**A screen of crystals that contain indium for a chosen band gap**

Using GPAW with HSE06@PBE, we go through 12 crystals that contain indium, one at a time, to find a band gap of 0.960 eV within 0.090 eV. Before these calculations, all structures had been relaxed with PBEsol.

Below, each candidate is listed with its mean atomic mass, which we already know.

```
candidate,mean atomic mass (u)
GaInBi2S6 (P-6m2),79.5
Al3In2Sb2As3 (Cm),77.9
YGa4InN6 (Cm),47.2
Mg3In2GeO8 (Cm),35.9
InAgTeS (I2_12_12_1),95.6
Ba2In2O5 (Pmm2),64.9
Al5InSb6 (P3m1),81.7
Y3Al2InN6 (P3m1),43.3
MgInS2I (P2/m),66.0
Al2GaInN4 (P4/mmm),36.8
AlInB6N8 (Cm),19.9
Rb2LiInCl6 (P4/mmm),50.5
```

We let earlier results for crystals that contain indium guide the choice. In those, the ones with a higher mean atomic mass mostly have a smaller band gap. First up is Al2GaInN4. Its band gap is 2.381 eV. That is too high, so the next candidate should have a higher mean atomic mass: Al3In2Sb2As3, with 77.9 u. It gives 1.292 eV. From a straight line through the last two points, the target should sit at a mean atomic mass of about 90.4 u. InAgTeS, at 95.6 u, is the closest one left and gives 0.991 eV. This crystal is the one we were looking for, and the search stops here.